# A crystal with a target effective hole mass among crystals that contain sulfur

I searched 10 crystals that contain sulfur for an effective hole mass of 0.157 mₑ, with a tolerance of 0.020 mₑ, calculating one candidate at a time with r2SCAN in the unnamed plane-wave code.

From earlier calculations I already had the band gap of each candidate:

| candidate | band gap (eV) |
|---|---|
| CuAg3SO (R3m) | 0.931 |
| Zn5TeSeS3 (R3m) | 0.751 |
| Zn5HgSe2S4 (P3m1) | 1.316 |
| ZnBe3SeS3 (R3m) | 2.018 |
| ZnPbS2 (P-4m2) | 0.902 |
| HfTiS4 (P-4m2) | 0.496 |
| Hf2SN2 (P6_3/mmc) | 1.210 |
| ZnAg2SiS4 (Pmn2_1) | 1.851 |
| Li8S3O (Pm-3m) | 3.551 |
| Cd2HgSe2S (I-4m2) | 0.504 |

Among crystals that contain sulfur, a larger band gap has mostly gone with a larger effective hole mass in earlier results. I relied on that when picking candidates. The first run, on ZnBe3SeS3, gives 0.458 mₑ. With the value too high, the next candidate is ZnPbS2, with a smaller band gap (0.902 eV). It yields 0.608 mₑ. That result for ZnPbS2 goes against the trend, so the band gap alone doesn't decide it. I continued from this point. Since the value is too high, the next choice is Cd2HgSe2S, whose band gap is smaller at 0.504 eV. The result is 0.156 mₑ. This crystal is the one I was searching for.